**Target in-plane stress of GaAlN2 (P3m1): scan over biaxial strain in the (0001) plane**

This search looked for the biaxial strain in the (0001) plane at which GaAlN2 (P3m1) had an in-plane stress of 2.9 GPa, within 0.3 GPa. All runs used CHGNet 0.3.0 in the chgnet package. The available settings were -1, -0.5, +0.5 and +1 %, and no runs were made at other values.

The first run, at -0.5 %, gave -1.6 GPa. The result was too low, and it is known that more stretching needs more tensile stress. The search therefore moved to +1 %, which gave 2.9 GPa. With this result inside the tolerance, the search was complete after two runs.